### Searching crystals that contain magnesium for a target band gap

Here, 11 crystals that contain magnesium are candidates. One of them should have a band gap of 4.0 eV, within 0.1 eV. The candidates are calculated one by one with WC, using FLEUR. A separate method, PBEsol, was used earlier to relax the structures.

Known values of mean atomic mass are given for all candidates in the following table.

| candidate | mean atomic mass (u) |
|---|---|
| MgHfZnSnO6 (R3) | 48.29 |
| MgNiSb (half-Heusler) | 68.25 |
| MgO (R-3m) | 20.15 |
| MgZn3O4 (Pmm2) | 35.56 |
| CaMgFeH6 (F-43m) | 14.03 |
| MgPd2Sn2 (P4/nmm) | 94.91 |
| MgSe (rock salt) | 51.64 |
| Mg6AgAu (P4/mmm) | 56.33 |
| GdMgNi4 (F-43m) | 69.39 |
| MgO (P6_3/mmc) | 20.15 |
| MgZn2SeS2 (P3m1) | 49.69 |

Earlier results are available for crystals that contain magnesium. They show that those with a higher mean atomic mass mostly have a smaller band gap, and the candidates are chosen accordingly. A first calculation is made for MgPd2Sn2. It gives 0.0 eV. The result is too low. A lower mean atomic mass is therefore sought. MgO (R-3m) is chosen (20.15 u), and it gives 4.0 eV. This crystal meets the requirement. The search is finished after two runs.